For SrHgO2 (R-3m), the biaxial strain in the (0001) plane is sought at which the in-plane stress equals -1.38 GPa to within 0.10 GPa. The calculations employ MACE-MPA-0 and were run in MACE. Runs are possible at -1.5, -0.75, +0.75 and +1.5 % and at no other settings.

The initial run was made at +0.75 % and produced 0.64 GPa. Because more stretching needs more tensile stress, a value that is too high indicates which side of the range to pursue. The run at -0.75 % was chosen on that basis and yields -0.67 GPa.

On a straight-line estimate through the last two results, the target lies at about -1.56 %. The next run was therefore made at -1.5 %, the nearest possible setting, and gave -1.37 GPa. The result is within the tolerance, so no further runs are required.